Target: a lattice parameter a of 6.24 Å for ZnTe (zinc blende), within 0.01 Å, to be reached by adjusting the share of Zn replaced by Al. Runs use PBE in the unnamed code. Runs are possible only at 0, 3.7, 6.25 and 12.5 %.

Starting at 0 %: 6.18 Å. The first run used an extreme setting and gave a value that is too low, so only settings on one side remain. Next is 6.25 %, which gives 6.21 Å. Following a straight line through the last two runs, about 12.5 % should hit the target. At 12.5 %, the nearest setting available, the result is 6.24 Å. Target reached within the tolerance after three runs, so no further runs are needed.